# Finding a specified transverse speed of sound among crystals of space group F-43m

We look for a crystal among 16 crystals of space group F-43m whose transverse speed of sound is 2.868 km/s, to within 0.100 km/s. Each candidate is calculated separately with r2SCAN, using VASP. We begin from values obtained in earlier calculations. The mean nearest-neighbour distance of each candidate is shown below.

| candidate | mean nearest-neighbour distance (Å) |
|---|---|
| TiGeO4 | 1.7573 |
| ZrMnIrGe | 2.6833 |
| BaSrNbAlO6 | 2.1178 |
| Mg4HfSiO8 | 1.8655 |
| CsRbPtI6 | 3.0004 |
| SrTiGaIr | 2.8626 |
| BeWO4 | 1.6420 |
| SiCO4 | 1.4019 |
| BeMoO4 | 1.6403 |
| Mg4SiSnO8 | 1.8675 |
| CaMgFeH6 | 1.7495 |
| FeCoRuGe | 2.5346 |
| MgAl4CdO8 | 1.9384 |
| HfMnIrGe | 2.6654 |
| SiGeO4 | 1.6246 |
| TiMnIrGe | 2.5873 |

Earlier results for crystals of space group F-43m show that those with a larger mean nearest-neighbour distance mostly have a lower transverse speed of sound. This guides the choice of the next candidate.

1. For SiGeO4, the first candidate, the transverse speed of sound is 4.205 km/s.
2. Too high. The next candidate should have a larger mean nearest-neighbour distance, so we take MgAl4CdO8, whose mean nearest-neighbour distance is 1.9384 Å. Result: 4.445 km/s.
3. Contrary to the rule of thumb, MgAl4CdO8 took us further from the target. The mean nearest-neighbour distance evidently does not decide everything, and the search goes on. We are above the target and go to a larger mean nearest-neighbour distance: the calculation for FeCoRuGe, with a mean nearest-neighbour distance of 2.5346 Å, yields 2.946 km/s.

This value matches the target of 2.868 km/s, so the crystal is the one sought, and we stop here.